# Matching a target strain normal to the plane of LuYSi2O7 (C2) through adjustment of the biaxial strain in the (001) plane

Calculations with PBE in VASP are used to find the biaxial strain in the (001) plane at which the strain normal to the plane of LuYSi2O7 (C2) matches -1.0 %, with a tolerance of 0.2 %. Runs were possible at -1.6, -0.8, +0.8 and +1.6 % only, and the discussion below is confined to these settings.

A first run is made at -1.6 %, yielding 1.8 %. At -0.8 %, the calculation gives 0.9 %. This setting was selected because the preceding value was too high and because a crystal that is stretched in a plane usually gets thinner across it.

A straight line through the last two results reaches the target at about +0.89 %. The nearest available setting is +0.8 %, which gives -0.9 %. The result agrees with the target of -1.0 % to within the tolerance, so no further runs are required.